We have 13 crystals that contain tin and want one with a band gap of 4.7 eV, give or take 0.1 eV. Each candidate gets its own PBE0@PBE calculation in GPAW. The atomic positions and cell shapes are relaxed beforehand with r2SCAN.

The following table gives the known mean atomic mass of each candidate.

| candidate | structure | mean atomic mass (u) |
|---|---|---|
| ZrSnPb2O6 | Fm-3m | 72.0 |
| CaAl2SnO6 | R32 | 30.9 |
| Si2GeSnO8 | P-1 | 31.3 |
| Cs2SnBr6 | Fm-3m | 96.0 |
| HfCd4SnO8 | P2/m | 62.5 |
| SnPbSeS | Amm2 | 109.2 |
| Cs2SnPbBr4Cl2 | I4/mmm | 98.2 |
| SnSiO4 | P-42_1m | 35.1 |
| SiGeSn2O8 | I-4 | 38.8 |
| SnO2 | C222_1 | 50.2 |
| KAlSnO4 | P31c | 35.5 |
| Ba3Nb2SnO9 | P6_3/mmc | 57.4 |
| Si4GeSnO12 | C2 | 27.5 |

Earlier results for crystals that contain tin show that those with a higher mean atomic mass mostly have a smaller band gap. This trend guides the choice of candidates. The first candidate is HfCd4SnO8, and its band gap comes out at 3.1 eV. Since the value lies below the target, we choose Si4GeSnO12 for its lower mean atomic mass, 27.5 u. Its result is 6.6 eV. A linear estimate from the last two results points to a mean atomic mass near 46.5 u. The closest candidate left is SnO2, at 50.2 u, which yields 4.7 eV. This is the crystal the search is after, found after three runs.